We wish to determine the biaxial strain in the (10-10) plane for which SiO2 (P6_322) has a volume per atom of 16.548 Å³, allowing a tolerance of 0.050 Å³. Each trial is a calculation with PBE, carried out in the unnamed plane-wave code. Runs may be carried out at -1.2, 0, +1.2 and +2.4 %, and at no other settings.

We begin at +2.4 %, which yields 16.943 Å³. As the value found so far is too high and stretching a crystal usually gives it more volume, the search continues with 0 %. The result at this setting is 16.203 Å³. From a linear estimate based on the last two runs, the target should be reached at about +1.1 %. The run at +1.2 %, the nearest possible setting, gives 16.566 Å³. This agrees with the target within the tolerance, and the search concludes.

The runs described above are collected in the following table, in the order in which they were carried out.

```
strain (%)  volume per atom (Å³)
2.4                       16.943
0                         16.203
1.2                       16.566
```